Which of 14 crystals of space group P-4m2 that contain sulfur has a shear modulus of 23.53 GPa, within 2.00 GPa? The shear modulus is calculated with PBEsol in Quantum ESPRESSO 7.5, one candidate at a time.

Earlier calculations have given the formation energy for every candidate. These values are collected below.

\begin{tabular}{lr}
\hline
candidate & formation energy (eV/atom) \\
\hline
ZnBeS2 & -0.9406 \\
Mg2SeS & -1.3084 \\
CdHgS2 & -0.4006 \\
Hg2SeS & -0.1821 \\
ZnHgS2 & -0.4848 \\
Cd2SeS & -0.5861 \\
CdZnS2 & -0.7103 \\
MgHgS2 & -0.7941 \\
Zn2SeS & -0.7350 \\
Hg4Se3S & -0.1859 \\
Al2CS & -0.5348 \\
Be2SeS & -0.9447 \\
Cd2TeS & -0.4596 \\
ZnCd2HgS4 & -0.5487 \\
\hline
\end{tabular}

The choice is guided by earlier results for crystals of space group P-4m2 that contain sulfur, in which the shear modulus is mostly lower where the formation energy is higher.

For Be2SeS, the first candidate, a shear modulus of 59.58 GPa is calculated.

Since the result is too high, a higher formation energy is required. The candidate CdHgS2 (-0.4006 eV/atom) gives 16.42 GPa.

A straight line through the last two results puts the target at a formation energy of about -0.4902 eV/atom. Of the candidates left, ZnHgS2 comes nearest, at -0.4848 eV/atom. It gives 22.83 GPa.

This crystal is accordingly taken as the one that was looked for, and no further crystals are examined.